**The biaxial strain in the (001) plane that gives Al2Ru (Fddd) a chosen density**

At which biaxial strain in the (001) plane does the density of Al2Ru (Fddd) reach 6.52 g/cm³? A deviation of 0.01 g/cm³ is allowed. The runs use PBEsol in ABINIT. The settings at which a calculation may be performed are restricted to -3, -2, -1 and 0 %.

Start at 0 %. The result is 6.24 g/cm³. So far the result was too low. It is known that stretching a crystal usually lowers its density. That pointed to -2 % as the next setting. The run gave 6.43 g/cm³. A straight line through the last two runs reaches the target at about -2.9 %. The nearest available setting is -3 %. It gives 6.53 g/cm³. The target is met within the tolerance. That ends the search after three runs.